# Setting the maximum zone-centre phonon frequency without LO shift of Re (P6_3/mmc) by adjusting the strain along [0001] under uniaxial stress

Problem: find the strain along [0001] under uniaxial stress for which the maximum zone-centre phonon frequency without LO shift of Re (P6_3/mmc) is 235.0 cm⁻¹, within 1.0 cm⁻¹. Method: calculations with EAM, carried out in LAMMPS 22 Jul 2025. Only the settings 0, +1, +2 and +3 % are available for the runs, so the answer has to be one of these.

A first run is made at 0 %, and it gives 247.0 cm⁻¹. Next comes +1 %, which gives 242.3 cm⁻¹. It is chosen because the first run, made at the extreme setting, gave a value that was too high, so only settings on the opposite side are left to try. A straight line through the last two runs reaches the target at about +2.6 %. The nearest available setting is +3 %, which gives 232.1 cm⁻¹. The linear estimate from the last two runs is about +2.4 %. The closest setting we can use is +2 %, and there the result is 237.4 cm⁻¹. The closest result is the one for +2 %, at 237.4 cm⁻¹, but it is still outside the tolerance. The target of 235.0 cm⁻¹ lies between the results for the neighbouring settings +2 % and +3 %, and a straight line between those two results reaches it at about +2.5 %.